Target for this search: a volume per atom of 17.7 Å³, within 0.5 Å³, among 13 crystals that contain germanium. The candidates are calculated one by one with PBEsol in SIESTA.

The candidates and their known values of the mean atomic mass are listed below.

\begin{tabular}{lrr}
\hline
candidate & structure & mean atomic mass (u) \\
\hline
GaGe & wurtzite & 71 \\
VAl2Ge & P4/mmm & 44 \\
MgSi2GeO7 & C2 & 24 \\
ZrGe3Sn2O9 & Cmmm & 46 \\
Si5GeN8 & Pm & 23 \\
GeTe & WC type & 100 \\
TiRuGe2O8 & Imm2 & 35 \\
Hf2Si2GeSnN8 & Pm & 51 \\
NiPtSiGe & Pmn2\_1 & 89 \\
W2MoSi5Ge & C2 & 75 \\
CoNiPd2Si2Ge2 & Pm & 66 \\
Ca2TiGeN4 & I-4 & 32 \\
Si2Ge3SnN8 & Pm & 36 \\
\hline
\end{tabular}

The choice is guided by a trend seen in earlier results for crystals that contain germanium: where the mean atomic mass is higher, the volume per atom is mostly larger as well. The first calculation, for GeTe, yielded 26.4 Å³. The value lies above the target. The next calculation was for Hf2Si2GeSnN8, which has a lower mean atomic mass (51 u), and the result was 13.7 Å³. The straight line through the two latest results met the target at a mean atomic mass of about 66 u, and CoNiPd2Si2Ge2, at 66 u, was the nearest candidate left. It gave 13.9 Å³. The result falls short of the target. The next candidate is therefore NiPtSiGe, whose mean atomic mass is higher at 89 u. Its result was 14.2 Å³. After four runs, no crystal meeting the condition has been found. The results and the search rule together place the mean atomic mass of the wanted crystal between 89 u and 100 u, a range that no remaining candidate occupies. Nearest to the target of 17.7 Å³ was NiPtSiGe, with 14.2 Å³.